Goal: find which of 14 crystals of two elements has a maximum zone-centre phonon frequency without LO shift of 279 cm⁻¹, within 20 cm⁻¹. We calculate the maximum zone-centre phonon frequency without LO shift one candidate at a time with PBEsol in VASP 6.6.1. For each candidate, the mean nearest-neighbour distance is already known from earlier calculations. The table collects these values.

| candidate | structure | mean nearest-neighbour distance (Å) |
|---|---|---|
| Li3Al2 | R-3m | 2.7146 |
| CoPt | P4/mmm | 2.6218 |
| Si3Pb | Fmm2 | 2.4257 |
| HfO2 | fluorite | 2.1738 |
| SnO2 | C2/c | 1.9725 |
| CaTe | P6_3/mmc | 3.0864 |
| ZrN | rock salt | 2.2772 |
| TiSi | P4/nmm | 2.6807 |
| CoRh2 | fluorite | 2.4149 |
| NaSi2 | P4_132 | 2.6133 |
| Ta3Zn | Pmm2 | 2.8091 |
| Au8Pt | I4/mmm | 2.8527 |
| SrF2 | fluorite | 2.4974 |
| ZrC | P6_3mc | 2.1716 |

The choice follows a trend from earlier results: in crystals of two elements, the mean nearest-neighbour distance and maximum zone-centre phonon frequency without LO shift mostly move in opposite directions, so a larger mean nearest-neighbour distance points to a lower maximum zone-centre phonon frequency without LO shift.

We start with SnO2 and get 841 cm⁻¹. Above target, so a larger mean nearest-neighbour distance is next: Ta3Zn (2.8091 Å) gives 192 cm⁻¹. Linear estimate: a mean nearest-neighbour distance of about 2.6970 Å. Nearest remaining candidate: TiSi (2.6807 Å). Result: 284 cm⁻¹. This crystal is the one the search looks for, so it stops here.